This example shows how to search 9 films that contain yttrium for a surface energy of 1.82 J/m², to within 0.04 J/m², by calculating the surface energy of one candidate at a time with r2SCAN in VASP. Earlier calculations provide the following values of the mean nearest-neighbour distance for the candidates.

| candidate | crystal structure | film | mean nearest-neighbour distance (Å) |
|---|---|---|---|
| YIn3(111) | Cu3Au type | 10.5 Å | 3.200 |
| YSc2AlInN5(010) | Imm2 | 4.6 Å | 2.163 |
| YSb(001) | rock salt | 9.2 Å | 3.054 |
| YN(001) | rock salt | 12.3 Å | 2.375 |
| KYS2(11-20) | R-3m | 4.1 Å | 2.736 |
| YCrO3(001) | Pnma | 7.8 Å | 2.003 |
| YPtSb(110) | half-Heusler | 6.9 Å | 2.764 |
| YClO(100) | P4/nmm | 9.7 Å | 2.431 |
| Y2HfO5(001) | Cmcm | 5.4 Å | 2.066 |

In earlier results for films that contain yttrium, the mean nearest-neighbour distance and the surface energy mostly move in opposite directions, with a larger mean nearest-neighbour distance going with a lower surface energy. This tells us which candidate to pick. We begin with YSc2AlInN5(010), which gives a surface energy of 1.00 J/m². That falls short of the target, so we choose a candidate with a smaller mean nearest-neighbour distance, namely YCrO3(001) at 2.003 Å. The calculation gives 1.80 J/m². The result is near enough to 1.82 J/m², and this crystal is the one we wanted.